Finding a crystal with a given bulk modulus among crystals of space group P4mm

The task is to find which of 11 crystals of space group P4mm has a bulk modulus of 122.06 GPa, give or take 6.00 GPa. Each candidate is calculated in turn with r2SCAN, using the unnamed code. Here is the formation energy for each candidate, as found in earlier calculations.

```
candidate  formation energy (eV/atom)
TiAlCu2                        -0.215
TiTaAlMo                       -0.312
TaWSi2Ge2                      -0.153
PtRhMo2                        -0.165
Al3NiPtRh                      -0.932
TaAlCoNi                       -0.375
PtRhIr2                        -0.005
Ba2TiPbO6                      -2.657
Al3NiPtIr                      -0.895
TiTaAlRu                       -0.361
HfTiPb2O6                      -2.652
```

Among crystals of space group P4mm, a higher formation energy has mostly gone together with a higher bulk modulus in earlier results, and the search makes use of this.

For Al3NiPtIr, tried first, the bulk modulus is 208.65 GPa. Too high, so we move to a lower formation energy. The choice is HfTiPb2O6, whose formation energy is -2.652 eV/atom, and its result is 121.00 GPa. The target of 122.06 GPa has now been reached closely enough, and this crystal ends the search after two runs.